Which of the crystals that contain indium has the effective electron mass we want

I looked for a crystal with an effective electron mass of 0.505 mₑ, within 0.020 mₑ, among 15 crystals that contain indium, working through them one at a time with r2SCAN in GPAW.

Each candidate's band gap was already available from earlier calculations, and the table below lists them.

<table>
<tr><th>candidate</th><th>band gap (eV)</th></tr>
<tr><td>Sc5AlInN7 (Cm)</td><td>1.188</td></tr>
<tr><td>AlInSe3 (Cm)</td><td>1.097</td></tr>
<tr><td>Y2ScInN4 (P4mm)</td><td>0.849</td></tr>
<tr><td>InP (zinc blende)</td><td>1.030</td></tr>
<tr><td>KInTe2 (I4/mcm)</td><td>1.359</td></tr>
<tr><td>InB5N6 (Cm)</td><td>0.927</td></tr>
<tr><td>K2InAgF6 (Fm-3m)</td><td>2.060</td></tr>
<tr><td>InPO4 (P3_121)</td><td>3.831</td></tr>
<tr><td>NaInO2 (I-42d)</td><td>1.905</td></tr>
<tr><td>ScIn2N3 (P3m1)</td><td>0.986</td></tr>
<tr><td>In6AsP5 (C222)</td><td>0.864</td></tr>
<tr><td>Ga3In2As5 (Cm)</td><td>0.457</td></tr>
<tr><td>Al2GaInN4 (P-42m)</td><td>2.383</td></tr>
<tr><td>Al3GaIn2SbAs5 (Cm)</td><td>1.035</td></tr>
<tr><td>AlIn2SbAs2 (I-4m2)</td><td>0.475</td></tr>
</table>

Earlier results for crystals that contain indium show that those with a larger band gap mostly have a larger effective electron mass, and I used this to guide the choice.

1. I started with Ga3In2As5, whose effective electron mass came out at 0.031 mₑ.
2. That is too low, so next I took a crystal with a larger band gap: Al2GaInN4, whose band gap is 2.383 eV. It gave 0.223 mₑ.
3. Since the result was below the target, I moved to InPO4, with a larger band gap of 3.831 eV, and got 0.492 mₑ.

This time the result was 0.492 mₑ for InPO4, close enough to 0.505 mₑ, and three runs had been enough.